We look for the pressure that brings the mean nearest-neighbour distance of FeCoNiPt (Pmmm) to 2.5573 Å. A deviation of 0.0010 Å is allowed. The method is PBE, in GPAW. The choice of setting is limited to 0, 1.5, 3, 4.5 and 6 GPa.

First run: 0 GPa. Result: 2.5806 Å. So far the value is too high. Since pressure usually brings the atoms closer together, we move to 1.5 GPa. The result is 2.5744 Å.

From the last two runs, a straight line puts the target at about 5.6 GPa. The nearest setting is 6 GPa. There we get 2.5573 Å. This is within the tolerance. The search ends.